A target band gap among crystals of space group C2/c

The aim is to find, among 16 crystals of space group C2/c, a crystal whose band gap is 4.53 eV within 0.20 eV. Each candidate is calculated in turn with r2SCAN in VASP.

Each candidate's mean nearest-neighbour distance is known from earlier calculations and appears in the following table.

\begin{tabular}{lr}
\hline
candidate & mean nearest-neighbour distance (Å) \\
\hline
K2CO3 & 1.77 \\
InCuO & 2.00 \\
NaCdBO3 & 1.72 \\
Ag2Au & 2.90 \\
CaGe2O5 & 1.84 \\
AuPt2 & 2.80 \\
Sr2InPd2 & 2.94 \\
LuYSi2O7 & 1.74 \\
CuSi2SnO6 & 1.70 \\
BaSrZrHfO6 & 2.21 \\
Ge3TeSe2 & 2.77 \\
Pd3Ir & 2.69 \\
Li7NbAs4 & 2.55 \\
Sc3InN4 & 2.23 \\
LiInSi2O6 & 1.71 \\
Na2PbO2 & 2.20 \\
\hline
\end{tabular}

For crystals of space group C2/c, earlier results show that the band gap is mostly smaller when the mean nearest-neighbour distance is larger, so the next candidate is chosen with that in mind. Calculated first, Ge3TeSe2 gives a band gap of 0.24 eV. The value falls short, so the next candidate has a smaller mean nearest-neighbour distance: LuYSi2O7 (1.74 Å), giving 5.35 eV. By a straight line through the last two results, the target lies at a mean nearest-neighbour distance of roughly 1.91 Å. Next is CaGe2O5 (1.84 Å), with a result of 3.36 eV. A linear estimate puts the target near a mean nearest-neighbour distance of 1.78 Å, so K2CO3, the nearest remaining at 1.77 Å, comes next. The result is 4.64 eV. Its result matches the target of 4.53 eV within the tolerance, and the search stops after four runs.